### Searching crystals of three elements for a chosen minimum direct gap

Among 15 crystals of three elements, one with a minimum direct gap of 2.10 eV, within 0.10 eV, is wanted. The calculations are done with PBE+U in SIESTA 5.4.2, candidate by candidate. Before these calculations, the structures had been relaxed with another method, PBE.

The following table shows the known mean atomic mass of each candidate.

\begin{tabular}{lrr}
\hline
candidate & structure & mean atomic mass (u) \\
\hline
Si2SnO6 & C222 & 30 \\
Hf2TiO6 & Immm & 56 \\
TiSi2O6 & C222 & 22 \\
LaVO4 & I4\_1/amd & 42 \\
TiSi3O8 & C2/m & 22 \\
HfTi3O8 & Cmmm & 38 \\
CaTiO3 & cubic perovskite & 27 \\
Si3GeO8 & C2/m & 24 \\
MgTiO3 & R3c & 24 \\
SiGeO4 & C2 & 27 \\
Si2GeO6 & C2 & 25 \\
ZrHf2O6 & Immm & 60 \\
SrTiO3 & I4/mcm & 37 \\
Hf2GeO6 & Immm & 58 \\
MgCO3 & R-3c & 17 \\
\hline
\end{tabular}

We can narrow the search with a trend seen in earlier results for crystals of three elements: those with a higher mean atomic mass mostly have a smaller minimum direct gap.

1. We begin with Si2SnO6. Its minimum direct gap comes out as 3.23 eV.
2. Too high. The next choice is HfTi3O8, with a higher mean atomic mass of 38 u, and it yields 2.37 eV.
3. The linear estimate from the last two results is a mean atomic mass of about 41 u. The closest remaining candidate is LaVO4, with 42 u, and it yields 3.19 eV.
4. The result for LaVO4 went the wrong way, despite the rule of thumb. The mean atomic mass alone does not settle the question, so we keep searching. Since the result is above the target, we look for a higher mean atomic mass. Hf2TiO6, at 56 u, gives 2.10 eV.

That is close enough to 2.10 eV, and the search among the crystals is complete.